### Adjustment of the strain along [11-20] under uniaxial stress to reach a chosen mean nearest-neighbour distance for TaCrMo2N4 (P-6m2)

At what strain along [11-20] under uniaxial stress does the mean nearest-neighbour distance of TaCrMo2N4 (P-6m2) reach 2.111 Å, to within 0.001 Å? This is answered with a series of PBEsol calculations in VASP 6.6.1. Runs are possible at -2.25, -1.5, -0.75 and 0 % and at no other setting.

Starting at 0 % gives a value of 2.122 Å.

At this point the result is too high. It is known that stretching a crystal usually moves its atoms apart, so the search moves to −0.75 %, obtaining 2.119 Å.

A straight line through the last two runs reaches the target at about −2.75 %. The nearest available setting is −2.25 %, which gives 2.111 Å.

As this falls within the tolerance, the search is complete after three runs.

The following table records each of the runs in turn, from first to last.

| strain (%) | mean nearest-neighbour distance (Å) |
|---|---|
| 0 | 2.122 |
| −0.75 | 2.119 |
| −2.25 | 2.111 |